Candidates are taken from 15 crystals of four elements and calculated one by one with GPAW at the r2SCAN level, until one has an effective hole mass within 0.06 mₑ of 1.27 mₑ. Values of the minimum direct gap, known from earlier calculations, are:

| candidate | structure | minimum direct gap (eV) |
|---|---|---|
| Hf2SiGeO8 | Cmm2 | 3.391 |
| NaLiSiH6 | F-43m | 2.515 |
| LiIn3As2Se2 | P-4m2 | 0.778 |
| ScTaPb2O6 | Fm-3m | 3.038 |
| Al4Bi2SbAs | P-42m | 0.798 |
| LaAl2BiO6 | I-42m | 3.124 |
| Zn3SnSe2S2 | Cmm2 | 1.833 |
| LuYAl2O6 | P2_1/c | 3.598 |
| YSc2InN4 | P2/m | 1.218 |
| HfSi2GeO8 | Immm | 3.249 |
| Li2YScS4 | C2/m | 2.309 |
| RbScCdN2 | P-4m2 | 1.639 |
| Cd4TeSeS2 | Amm2 | 0.746 |
| ZnCd6Te6Se | Cm | 1.104 |
| AlIn2SbP2 | Imm2 | 0.691 |

Among crystals of four elements, a larger minimum direct gap has mostly gone with a larger effective hole mass in earlier results, and the search uses this. The first candidate is ScTaPb2O6. Its effective hole mass is 0.49 mₑ. Too low. Next candidate with a larger minimum direct gap: LuYAl2O6 (3.598 eV), result 1.25 mₑ. This crystal fits the search, which ends after two runs.